## Solution: tuning the mean nearest-neighbour distance of Nb3Pt (Pm-3n) through the pressure

The task is to find the pressure that brings the mean nearest-neighbour distance of Nb3Pt (Pm-3n) to 2.658 Å within 0.002 Å. I use PET-OMat-S in UPET for each run. Only the following settings can be computed: 0, 2, 4, 6 and 8 GPa.

My first calculation is at 0 GPa, and the result is 2.677 Å. So far the value is too high. From physics, pressure usually brings the atoms closer together. I therefore continue with 4 GPa, and the result is 2.659 Å. This satisfies the tolerance, so no further run is needed.